This section determines, by calculation with PET-MAD-S 1.6 in UPET, the biaxial strain in the (111) plane that gives BaSnO3 (cubic perovskite) a density of 7.46 g/cm³ to within 0.02 g/cm³. At settings other than -3, -2, -1 and 0 %, no runs could be done.

The search begins at 0 %, where the result is 7.16 g/cm³. It is known that stretching a crystal usually lowers its density. With the current value too low, the search therefore moves to -1 %, where the result is 7.26 g/cm³. A straight line through the last two runs reaches the target at about -3.0 %. The nearest available setting is -3 %, which gives 7.47 g/cm³. Since this value satisfies the tolerance, the search terminates after three runs.

All runs of this section are collected in the following table in chronological order.

```
strain (%),density (g/cm³)
0,7.16
-1,7.26
-3,7.47
```